Adjusting strain along [0001] under uniaxial stress to reach a chosen volume per atom for Fe8Ni3Pt (P-3m1)

This search looks for the strain along [0001] under uniaxial stress giving Fe8Ni3Pt (P-3m1) a volume per atom of 11.573 Å³, with a tolerance of 0.010 Å³. Each run is an EAM calculation in LAMMPS. For reference, the available settings are -1.5, -0.75, 0, +0.75 and +1.5 %, and no others.

Starting at 0 %, the result is 11.672 Å³. Current result too high. Physically, stretching a crystal usually gives it more volume. That points towards -0.75 %, which returns 11.625 Å³. A straight line through the last two runs reaches the target at about -1.58 %. The nearest setting available is -1.5 %, which gives 11.580 Å³. This meets the target of 11.573 Å³ to within the tolerance, and the search ends.